# Mean nearest-neighbour distance of BaAsF (Cmcm) as a function of biaxial strain in the (001) plane

The question is this. At what biaxial strain in the (001) plane does the mean nearest-neighbour distance of BaAsF (Cmcm) reach 2.6003 Å, within 0.0002 Å? We answer it with r2SCAN calculations in the unnamed plane-wave code. Bear in mind that the runs are limited to -2, -1, 0, +1 and +2 %.

At -1 %, the starting point, the value is 2.5904 Å. The result so far is too low. Physics gives a guide here: stretching a crystal usually moves its atoms apart. Following it, we choose +1 % and obtain 2.5997 Å. Right direction, too small a step. The next run is at +2 %, further on, and gives 2.6003 Å. This is within the tolerance, so the search ends.